Among 13 crystals of three elements, I searched for one with a band gap within 0.200 eV of 6.257 eV, calculating the candidates one at a time with HSE06 in VASP 6.6.1. The table below gives the known mean atomic mass of every candidate.

```
candidate         structure  mean atomic mass (u)
CaHF           half-Heusler                    20
SrCa2Te3               Immm                    92
ScAuSe2                R-3m                   100
CsPbBr3    cubic perovskite                   116
ZrCoO3                  R-3                    40
MgCdTe2               P-4m2                    98
HfPbO4               I4_1md                    75
Si3Sn3N8                 Pm                    39
Ba2MgAs2             Cmc2_1                    90
SrSnS3     cubic perovskite                    61
HfIrSb         half-Heusler                   164
BaSiF6                 R-3m                    35
YVO4                 I4_1/a                    34
```

I relied on a trend seen in earlier results for crystals of three elements: where the mean atomic mass is higher, the band gap mostly falls.

1. I started with HfPbO4, which gives 2.367 eV.
2. The result lies below the target, so the next candidate was CaHF, with a lower mean atomic mass of 20 u. Its result is 6.184 eV.

So this is the crystal that the search was meant to find, reached after two runs.